Calculations with PET-OMAD-S in UPET, made for one candidate at a time, are to find which of 10 crystals that contain phosphorus has a maximum zone-centre phonon frequency without LO shift of 289 cm⁻¹, within 20 cm⁻¹. The search can draw on the mean atomic mass of each candidate, already known and given in the table below.

```
candidate,mean atomic mass (u)
KBaInP2 (P-4m2),70.64
Al7As5P2 (R3m),44.67
Ga5InP6 (P3m1),54.11
CuAu2PS4 (I-4),77.09
Ga6AsPN4 (P3m1),48.36
Cu2PbAsP (P4mm),88.04
In2B2SbAs2P (C2),69.23
GaBiSbP (Pmm2),107.86
Mg2Cd2P2BrCl (C2),56.34
Al2BAsP2 (I-4m2),33.61
```

Previous results for crystals that contain phosphorus show mean atomic mass and maximum zone-centre phonon frequency without LO shift mostly moving in opposite directions, those with a higher mean atomic mass having a lower maximum zone-centre phonon frequency without LO shift. This guides the selection.

1. For Al7As5P2, the first candidate, the calculated maximum zone-centre phonon frequency without LO shift is 441 cm⁻¹.
2. To bring the value down, a crystal with a higher mean atomic mass is needed. In2B2SbAs2P, with 69.23 u, gives 657 cm⁻¹.
3. With In2B2SbAs2P, the value moved away from the target instead of toward it. Evidently the mean atomic mass is not the only factor, and the search goes on. Since the value is too high, GaBiSbP is chosen next for its higher mean atomic mass of 107.86 u. It yields 295 cm⁻¹.

This crystal meets the target, and the search ends after three runs.